**Screening crystals that contain niobium by their entropy at 298 K**

Our question is which of 9 crystals that contain niobium has an entropy at 298 K equal to 15 J/(K·mol of atoms), within a tolerance of 1 J/(K·mol of atoms). We answer it by calculating one candidate at a time, with PBEsol in VASP 6.6.1. For every candidate the mean atomic mass is already known, as listed in the following table.

| candidate | structure | mean atomic mass (u) |
|---|---|---|
| NbGaNi2 | Heusler | 70.00 |
| Nb3V | Fm-3m | 82.42 |
| NbP | I4_1md | 61.94 |
| Nb3Sb | Pm-3n | 100.12 |
| NbMo2B6 | R-3m | 38.85 |
| NbGaFe2 | Heusler | 68.58 |
| TaNbAl6 | Cmmm | 54.47 |
| Zr2NbB6 | R-3m | 37.80 |
| TiNbN2 | P-6m2 | 42.20 |

Earlier results for crystals that contain niobium show that those with a higher mean atomic mass mostly have a higher entropy at 298 K. We use this trend to guide our choice.

For the first run we choose Nb3Sb, and obtain 32 J/(K·mol of atoms). Because this is too high, the next run is for NbP, a crystal with a lower mean atomic mass (61.94 u). It yields 21 J/(K·mol of atoms). A straight line through the last two results places the target at a mean atomic mass of about 41.11 u. Of the remaining candidates, TiNbN2 comes nearest, with 42.20 u, and it gives 15 J/(K·mol of atoms). This crystal meets the target within the tolerance, which concludes the search.